Task: set the biaxial strain in the (0001) plane so that the minimum direct gap of SrHfO3 (R-3) is 4.565 eV, within 0.020 eV. Method: LDA. Program: SIESTA 5.4.2. These calculations start from structures relaxed with another method, r2SCAN. The available settings are -1, 0, +1 and +2 %. No other setting can be run.

Start at +1 %. The run gives 4.437 eV. The result lies below the target. A second run at -1 % is needed to find the direction. It gives 4.685 eV. A linear estimate from the last two runs gives about 0.0 %. The run is made at 0 %, the nearest setting. Result: 4.571 eV. This matches 4.565 eV within the tolerance. The search stops after three runs.

The table lists all runs in the order in which they were made.

```
strain (%)  minimum direct gap (eV)
1                             4.437
-1                            4.685
0                             4.571
```